Target for Al2FeF9 (P-3m1): an in-plane stress of -3.289 GPa, within 0.300 GPa. I vary the biaxial strain in the (0001) plane and calculate each setting with PET-OMat-S in UPET. I can only run the calculations at -2, -1, +1 and +2 %.

At +2 % the first run gives 3.071 GPa.

The value so far is too high. Since more stretching needs more tensile stress, I moved to -1 %, which gives -1.681 GPa.

Taking the last two points as a straight line puts the target at roughly -2.0 %, so I go to -2 %, the nearest setting. It gives -3.412 GPa.

The result matches the target of -3.289 GPa closely enough, so I end the search.